## Tuning the minimum direct gap of BN (zinc blende) by pressure

Target: a minimum direct gap of 8.848 eV for BN (zinc blende), within 0.005 eV. Variable: pressure. Method: PBEsol in Quantum ESPRESSO. Only the following settings are available: 0, 2, 4, 6 and 8 GPa.

The search begins at 0 GPa, with a result of 8.800 eV.

The first run used a setting at one end of the range. Its result was too low. Only settings on one side remain. The next run uses 4 GPa and gives 8.848 eV. The result is close enough to the target 8.848 eV. No further run is needed.